## Finding the right biaxial strain in the (001) plane for a chosen volume per atom in Ni2SiGe (Pmc2_1)

We set out to find which biaxial strain in the (001) plane gives Ni2SiGe (Pmc2_1) a volume per atom of 12.620 Å³, within 0.030 Å³, by calculating with PBEsol in VASP 6.6.1. Any answer has to come from a short list, since runs are available at -2.4, -1.2, 0, +1.2 and +2.4 % and nowhere in between.

The opening run is made at 0 % and returns 12.469 Å³. At this point the value is too low. It is well established that stretching a crystal usually gives it more volume, so +1.2 % is the sensible next step. It gives 12.639 Å³. That lies within the tolerance, and no further runs are needed.